# Share of Mo replaced by W required for a target formation energy of MoSn2 (P6_222)

Calculations with PBE in the unnamed plane-wave code determine the share of Mo replaced by W at which the formation energy of MoSn2 (P6_222) comes to 0.31 eV/atom, within 0.02 eV/atom. The accessible settings are limited to 0, 33.3, 66.7 and 100 %.

First run: 66.7 %, with 0.41 eV/atom. The result exceeds the target, and one run cannot show the way, so a run at 100 % follows. It yields 0.52 eV/atom.

A linear estimate from the last two runs puts the target near 36 %. The closest setting available is 33.3 %, which gives 0.30 eV/atom. This meets the target within the tolerance, and no further runs are needed.

Below, the same runs appear in the order in which they were carried out.

| share replaced (%) | formation energy (eV/atom) |
|---|---|
| 66.7 | 0.41 |
| 100 | 0.52 |
| 33.3 | 0.30 |